Screening of crystals that contain strontium for a specified transverse speed of sound

We require a crystal, from 11 crystals that contain strontium, whose transverse speed of sound is 2.9 km/s (tolerance 0.1 km/s). Each candidate is calculated in turn with LAMMPS at the rigid-ion Morse level. Previous calculations provide the mean nearest-neighbour distance for each candidate, as follows.

| candidate | structure | mean nearest-neighbour distance (Å) |
|---|---|---|
| SrO | rock salt | 2.573 |
| Sr3Ti2SnO9 | P4/mmm | 2.129 |
| BaSrTi2O6 | Fm-3m | 2.146 |
| SrCaZr2O6 | P4/mmm | 2.239 |
| Ba3Sr2CaO6 | P-62m | 2.576 |
| Sr4ZrTi3O12 | Im-3m | 2.123 |
| BaSrZrTiO6 | P4/nmm | 2.156 |
| SrZrO3 | Pnma | 2.195 |
| Sr3TiSnO7 | I4mm | 2.134 |
| Ba3SrSn4O12 | Im-3m | 2.225 |
| Ba2SrCaSn4O12 | I4/mmm | 2.201 |

Past results for crystals that contain strontium suggest that a larger mean nearest-neighbour distance mostly means a lower transverse speed of sound, and this is used to guide the search.

The first calculation, for Sr4ZrTi3O12, yields 4.3 km/s.

Since the value is too high, the search moves to a larger mean nearest-neighbour distance and takes SrO (2.573 Å), which yields 2.9 km/s.

That matches the target of 2.9 km/s, so this is the crystal being looked for.